This search goes through 9 films with (100) faces until one reaches an ionisation energy of 10.44 eV within 0.10 eV. Calculations use PBE0@PBE in GPAW, one candidate at a time. The crystal structures were relaxed beforehand with PBE. The table lists the band gap of each candidate, taken from earlier calculations.

| candidate | crystal structure | film | band gap (eV) |
|---|---|---|---|
| MgZnO2(100) | Pmn2_1 | 5.0 Å | 4.67 |
| Cd3TeSeS(100) | Imm2 | 6.6 Å | 2.64 |
| Ge4Se5S3(100) | C2 | 10.2 Å | 2.86 |
| AlGaWO6(100) | P-42_1m | 9.2 Å | 4.02 |
| NaAuO2(100) | C2/m | 6.0 Å | 3.61 |
| SiO2(100) | P4_2/mnm | 6.4 Å | 7.23 |
| Al3Ga2As5(100) | Imm2 | 6.1 Å | 1.54 |
| Al2O3(100) | C2/m | 11.6 Å | 6.82 |
| YTeF(100) | P4/nmm | 8.1 Å | 2.85 |

Previous results for films with (100) faces show band gap and ionisation energy rising together in most cases, with a larger band gap usually paired with a higher ionisation energy. This guides the selection.

1. First, Al3Ga2As5(100) is calculated, giving an ionisation energy of 5.98 eV.
2. That is too low, so a crystal with a larger band gap comes next: Al2O3(100), with a band gap of 6.82 eV. It gives 8.70 eV.
3. The result is below the target. We move to a larger band gap and try SiO2(100) (7.23 eV), which gives 10.49 eV.

This crystal matches the target of 10.44 eV, and the search ends after three runs.